Crystals that contain boron: screening by formation energy

Search among 13 crystals that contain boron for one with a formation energy of -0.515 eV/atom, with a tolerance of 0.050 eV/atom. The formation energy of each candidate is calculated in turn, with rVV10 in the unnamed plane-wave code. Mean nearest-neighbour distances for each candidate, from earlier calculations:

```
candidate       mean nearest-neighbour distance (Å)
AlBP2 (C2/m)                                   2.03
AlB2SbN2 (Cm)                                  1.67
B2PN (Amm2)                                    1.59
BN (rock salt)                                 1.76
GaB5PN5 (P3m1)                                 1.65
InB5PN5 (P3m1)                                 1.70
B2PN (Imm2)                                    1.62
AlGaBN3 (Amm2)                                 1.64
AlBPN (Amm2)                                   1.78
CrBN2 (P-6m2)                                  1.67
B3SbN4 (P-6m2)                                 1.74
In2B4AsN5 (Cm)                                 1.63
AlB2PN2 (Amm2)                                 1.58
```

Previous data on crystals that contain boron link a larger mean nearest-neighbour distance to a higher formation energy in most cases, and that steers which candidate comes next.

A first calculation on B2PN (Imm2) returns -0.088 eV/atom. Above target, so the next pick is AlB2PN2, whose mean nearest-neighbour distance, 1.58 Å, is smaller. Result: -0.514 eV/atom. This is the crystal we were looking for, so the search stops here.